The aim was to find which of 11 crystals of space group P2_13 that contain silicon had a lattice parameter a of 4.84 Å, within 0.08 Å. The lattice parameter a was calculated for one candidate at a time with PET-MAD-S 1.6 in UPET 0.3.1. The mean atomic mass of every candidate was already known and is listed below.

```
candidate  mean atomic mass (u)
FeSi                      41.97
SrPtSi                   103.60
PtSi                     111.58
CoSi                      43.51
MoSi                      62.02
NiSi                      43.39
OsSi                     109.16
PdSi                      67.25
RuSi                      64.58
IrSi                     110.15
BaPtSi                   120.17
```

In earlier results for crystals of space group P2_13 that contain silicon, those with a higher mean atomic mass mostly also had a larger lattice parameter a, and this trend guided the search. The first candidate was RuSi, with a lattice parameter a of 4.72 Å. The value fell short of the target, so the search moved to a higher mean atomic mass, taking SrPtSi (103.60 u). It gave 6.52 Å. The straight line through the two latest results met the target at a mean atomic mass of about 67.18 u, and PdSi, at 67.25 u, was the nearest candidate left. It gave 4.84 Å. This crystal satisfied the target within the tolerance, and no further candidates were checked.